## Finding the thickness of a film with (100) faces that gives Li3AgBrCl3 (I4mm) a chosen band gap

The aim is to find the thickness of a film with (100) faces at which the band gap of Li3AgBrCl3 (I4mm) reaches 4.29 eV, within 0.03 eV. Calculations with HSE06@PBE in GPAW 26.7.0 answer this. Structural relaxation preceded these calculations and was done with PBE. The available runs cover the settings 5.2, 7.8, 10.3 and 12.9 Å. No other setting can be run.

A first calculation is made at 10.3 Å. It yields 4.18 eV. The value falls short of the target. A second setting, 7.8 Å, is tried to see how the result responds. It gives 4.29 eV. The result meets the target of 4.29 eV within the tolerance. No further run is needed, and the search ends after two runs.